**Selecting from crystals that contain aluminium by density**

This search looks for a crystal with a density of 2.38 g/cm³, within 0.10 g/cm³, among 10 crystals that contain aluminium. The density is calculated with PBE in VASP 6.6.1, one candidate at a time. For all candidates, the mean atomic mass is known in advance. It is listed in the following table.

| candidate | structure | mean atomic mass (u) |
|---|---|---|
| ScAl2 | CdI2 type | 33 |
| AlGa3Sb2 | P-4m2 | 80 |
| Al2PO | P-6m2 | 25 |
| CsTaAlP3 | P-6m2 | 72 |
| Sr3Al2O | R-3m | 55 |
| GaAl3As4 | P-4m2 | 56 |
| TiBe14Al5 | P1 | 15 |
| AlP3 | ReO3 type | 30 |
| AlAs3 | P6_3 | 63 |
| AlC2 | Cmme | 17 |

Earlier results cover crystals that contain aluminium. They show that a higher mean atomic mass mostly comes with a higher density. The workflow uses this to pick candidates.

The search starts with AlAs3. The result is 4.93 g/cm³. This result is too high. The next candidate therefore has a lower mean atomic mass. It is AlC2, with a mean atomic mass of 17 u. Its result is 2.45 g/cm³. The target of 2.38 g/cm³ is met by this crystal. The search stops after two runs.